The task is to find which of 13 crystals of space group P6/mmm comes to a maximum zone-centre phonon frequency without LO shift of 394 cm⁻¹, allowing 30 cm⁻¹. The candidates are calculated with PBEsol in VASP 6.6.1, one at a time.

The table below lists the bulk modulus of each candidate, taken from earlier calculations.

| candidate | bulk modulus (GPa) |
|---|---|
| NbGa2 | 144 |
| CrB2 | 252 |
| TaGa2 | 149 |
| VB2 | 299 |
| TaB2 | 320 |
| CaHg2 | 46 |
| LaMg2Al3 | 60 |
| NbB2 | 303 |
| Hg2Pb | 53 |
| TaAl2 | 146 |
| HfAl2 | 118 |
| WB2 | 341 |
| LaH2F | 60 |

Earlier results for crystals of space group P6/mmm show that those with a higher bulk modulus mostly also have a higher maximum zone-centre phonon frequency without LO shift. This was used to guide the choice of candidates.

The first calculation is for LaMg2Al3 and gives 362 cm⁻¹. This is too low, so the next candidate has a higher bulk modulus: HfAl2, with 118 GPa. It gives 402 cm⁻¹. This result is close enough to the target of 394 cm⁻¹, so the search ends with this crystal after two runs.